The task is to find, among 8 crystals of the Cu3Au type, a crystal whose lattice parameter a is 3.7890 Å. A deviation of 0.0200 Å is allowed. The calculations use rSCAN in GPAW 26.7.0, one crystal after another. The mean atomic mass is known in advance for each crystal. Here are the values.

| candidate | mean atomic mass (u) |
|---|---|
| LuTl3 | 197 |
| LaIn3 | 121 |
| VZn3 | 62 |
| NaIn3 | 92 |
| LuGa3 | 96 |
| LuAl3 | 64 |
| LuIn3 | 130 |
| YIn3 | 108 |

Earlier results for crystals of the Cu3Au type show that those with a higher mean atomic mass mostly have a larger lattice parameter a. We use this to choose the next candidate.

The first candidate is LuGa3. Its lattice parameter a comes out as 4.1604 Å.

The result lies above the target. So we turn to VZn3, which has a lower mean atomic mass of 62 u. Its value is 3.7761 Å.

This crystal is the one we were looking for.